**Searching crystals that contain phosphorus for a target effective electron mass**

We seek, among 14 crystals that contain phosphorus, a crystal whose effective electron mass equals 0.279 mₑ to within 0.020 mₑ, calculating the effective electron mass of each candidate in turn with Quantum ESPRESSO using PBEsol.

For each of the candidates, the minimum direct gap has already been calculated in earlier work, and these values are collected in the table below.

| candidate | minimum direct gap (eV) |
|---|---|
| MgSiAsP (I2_12_12_1) | 1.083 |
| Al2AsP (F-43m) | 1.293 |
| Ga4InSb2P3 (Cm) | 0.310 |
| InB3P4 (I-42m) | 0.528 |
| Li3PO4 (I4/mmm) | 3.461 |
| ScAl2Ga3P6 (P3m1) | 1.556 |
| NaCaP (P-62m) | 1.279 |
| LiHgPO4 (Pnma) | 1.521 |
| Ga2InP3 (R3) | 0.905 |
| AlInP2 (R3m) | 1.525 |
| InPO4 (P3_121) | 3.228 |
| Ga3P2N (Cmc2_1) | 1.665 |
| Al2B2PN3 (P3m1) | 1.244 |
| Na4HgP2 (R-3m) | 1.076 |

For crystals that contain phosphorus, earlier results show that the minimum direct gap and the effective electron mass mostly rise together, with a larger minimum direct gap usually coinciding with a larger effective electron mass, and the search made use of this.

The first calculation, for AlInP2, returns 0.320 mₑ. Because the last value is too high, Al2AsP is chosen next for its smaller minimum direct gap of 1.293 eV, yielding 0.310 mₑ. On a linear estimate from the two latest results, the target corresponds to a minimum direct gap of roughly 0.574 eV, so InB3P4 (0.528 eV), the closest of those left, is calculated next and yields 0.282 mₑ. This value matches the target of 0.279 mₑ within the tolerance, so this crystal is the one sought.